Among 10 crystals of three elements, one with a maximum zone-centre phonon frequency without LO shift of 133 cm⁻¹, within 30 cm⁻¹, was sought. Each candidate was calculated in turn with rVV10 in the unnamed code. Earlier calculations had already given the mean nearest-neighbour distance of every candidate. These values are listed below.

```json
[
  {"candidate": "GeSb2S4 (I-4m2)", "mean nearest-neighbour distance (Å)": 2.747},
  {"candidate": "HfPtS4 (P2/m)", "mean nearest-neighbour distance (Å)": 2.482},
  {"candidate": "HgPbTe2 (P3m1)", "mean nearest-neighbour distance (Å)": 2.951},
  {"candidate": "SnBiBr (P3m1)", "mean nearest-neighbour distance (Å)": 3.182},
  {"candidate": "Ge4Se3S (Pm)", "mean nearest-neighbour distance (Å)": 2.568},
  {"candidate": "SiGeO4 (I4_1/a)", "mean nearest-neighbour distance (Å)": 1.684},
  {"candidate": "TiPdS4 (P2/m)", "mean nearest-neighbour distance (Å)": 2.445},
  {"candidate": "ZrPtS4 (P2/m)", "mean nearest-neighbour distance (Å)": 2.489},
  {"candidate": "MgCdS2 (P-6m2)", "mean nearest-neighbour distance (Å)": 2.454},
  {"candidate": "B2TeC (R3m)", "mean nearest-neighbour distance (Å)": 1.804}
]
```

Earlier results for crystals of three elements showed that those with a larger mean nearest-neighbour distance mostly had a lower maximum zone-centre phonon frequency without LO shift. This guided the choice of candidates.

The calculation for Ge4Se3S, taken first, gave 270 cm⁻¹. This was too high, so a crystal with a larger mean nearest-neighbour distance came next: GeSb2S4, whose mean nearest-neighbour distance was 2.747 Å. It gave 212 cm⁻¹. A linear estimate from the last two results pointed to a mean nearest-neighbour distance of about 2.991 Å. The nearest remaining candidate was HgPbTe2 (2.951 Å), which gave 127 cm⁻¹. That result was within the tolerance, and the search among the crystals ended with this one.